Picking one of the films with (11-20) faces by its surface energy

The goal is to find which of 10 films with (11-20) faces has a surface energy of 0.82 J/m², within 0.02 J/m². The surface energy is calculated with PET-OMat-S+D3(BJ) in UPET, one candidate at a time.

Earlier calculations provide the mean nearest-neighbour distance of all candidates. These values are listed below.

| candidate | crystal structure | film | mean nearest-neighbour distance (Å) |
|---|---|---|---|
| In2SbP(11-20) | P3m1 | 8.9 Å | 2.617 |
| ZnS(11-20) | wurtzite | 5.8 Å | 2.283 |
| InBSbP(11-20) | P3m1 | 5.8 Å | 2.153 |
| Ga2In3Sb2As3(11-20) | R3m | 4.4 Å | 2.572 |
| HgZnTe2(11-20) | R3m | 6.7 Å | 2.666 |
| ZnHgS2(11-20) | P3m1 | 7.9 Å | 2.351 |
| BeCdSeS(11-20) | R3m | 7.7 Å | 2.194 |
| MgZn2Cd2Te5(11-20) | R3m | 4.5 Å | 2.663 |
| LiNbO3(11-20) | R3c | 5.1 Å | 1.872 |
| Cd3TeSeS(11-20) | P3m1 | 4.3 Å | 2.578 |

Earlier results for films with (11-20) faces show a trend. Those with a larger mean nearest-neighbour distance mostly have a lower surface energy. We use this to guide the choice.

The search begins with Cd3TeSeS(11-20). Its surface energy is 0.35 J/m². The result falls short of the target. The next crystal needs a smaller mean nearest-neighbour distance. InBSbP(11-20) fits this with 2.153 Å. Its result is 0.76 J/m². The value lies below the target. A crystal with a smaller mean nearest-neighbour distance is therefore next. This is LiNbO3(11-20), at 1.872 Å. The result is 1.13 J/m². After three runs, no matching crystal was found. The search rule and the earlier results set the expected mean nearest-neighbour distance between 1.872 Å and 2.153 Å. However, no untried candidate has a mean nearest-neighbour distance in this interval. The nearest result belongs to InBSbP(11-20), with a value of 0.76 J/m².